Finding a crystal with a chosen Debye temperature among crystals of space group P-6m2

Among 10 crystals of space group P-6m2, one with a Debye temperature of 319 K, within 10 K, is to be found. Candidates are calculated one by one with MACE-MPA-0 in MACE. For each candidate, the volume per atom is available from earlier calculations, as listed here.

```
candidate  volume per atom (Å³)
Ta2AsP                    16.29
CoAg3                     16.40
TiWSi2                    14.65
TaWSb2                    20.32
Hf4BiAsP2                 20.09
AlGaW4C2                  13.16
AlGaIn2O6                 11.63
Hf6AlSiC4                 14.93
VPt4Ge                    15.39
Au2SnBi                   25.19
```

Earlier calculations on crystals of space group P-6m2 show that the Debye temperature mostly decreases as the volume per atom increases. This rule, which we apply only to crystals of space group P-6m2, guides the choice.

1. The first candidate is Ta2AsP, and its Debye temperature comes out as 400 K.
2. Since the value is too high, we look for a larger volume per atom. Hf4BiAsP2, at 20.09 Å³, gives 313 K.

This is the crystal we were looking for, so the search ends after two runs.